## Lattice thermal conductivity at 300 K of LiPN2 (I-42d) as a function of pressure

At which pressure does the lattice thermal conductivity at 300 K of LiPN2 (I-42d) reach 78.2 W/(m K), within 2.0 W/(m K)? This is determined by calculations with PET-OMat-S in UPET 0.3.1. No settings other than 0, 5, 10, 15 and 20 GPa were considered in the calculations.

The first run, at 0 GPa, gives 34.0 W/(m K). A value that was too low was obtained in the first run, which used one of the two extreme settings. The remaining candidates all lay on one side, and 10 GPa was taken next. The result was 58.3 W/(m K). The target is estimated at about 18.2 GPa by a straight line through the two latest runs. The nearest setting that can be used is 20 GPa, and it gives 77.3 W/(m K). This value lies within the tolerance, so the search was concluded after three runs.